Search over pressure for a set density of states near the Fermi level of K2PbClF6 (Fm-3m)

Question: at which pressure does the density of states near the Fermi level of K2PbClF6 (Fm-3m) reach 0.72 states/eV per atom, within 0.01 states/eV per atom? Calculations with PBEsol in Quantum ESPRESSO are used to find out. Runs can be done only at 0, 0.5, 1 and 2 GPa.

Run 1, at 0 GPa, yields 0.80 states/eV per atom. With the first run at the end of the range and the result too high, the search can only go one way. 1 GPa comes next and gives 0.75 states/eV per atom. Drawing a straight line through the two latest results points to roughly 1.60 GPa. At 2 GPa, the nearest setting, the value is 0.72 states/eV per atom. That is within the tolerance of the target, so the search stops here.